# Tuning the volume per atom of AlNi (CsCl type) by pressure

At which pressure does the volume per atom of AlNi (CsCl type) reach 11.430 Å³, within 0.030 Å³? This is determined by calculations with SCAN in GPAW. No settings other than 0, 2.5, 5 and 10 GPa can be run.

Run 1, at 5 GPa: 11.303 Å³. Because pressure lowers the volume per atom, and the value obtained so far is too low, the search was moved to 2.5 GPa. This run gave 11.444 Å³.

The result lies within the tolerance of the target, so the search was ended after two runs. For exactly 11.430 Å³, interpolation between runs gives about 2.75 GPa.